At which biaxial strain in the (0001) plane does the density of Si6Ge9Sn (P3m1) come to 4.185 g/cm³, within 0.008 g/cm³? We answer this with CHGNet 0.3.0 calculations in the chgnet package. Calculations are available only at -2.4, -1.2, 0, +1.2 and +2.4 %.

We begin at 0 %, which gives 4.224 g/cm³.

The value so far is too high. Since stretching a crystal usually lowers its density, the next run used +2.4 %, which gave 4.148 g/cm³.

Drawing a straight line through the last two results gives about +1.2 % for the target. At +1.2 %, the nearest setting available, the result is 4.186 g/cm³.

The result meets the target of 4.185 g/cm³ within the tolerance, ending the search after three runs.

The following table summarizes all runs in the order in which they were carried out.

```
strain (%)  density (g/cm³)
0                     4.224
2.4                   4.148
1.2                   4.186
```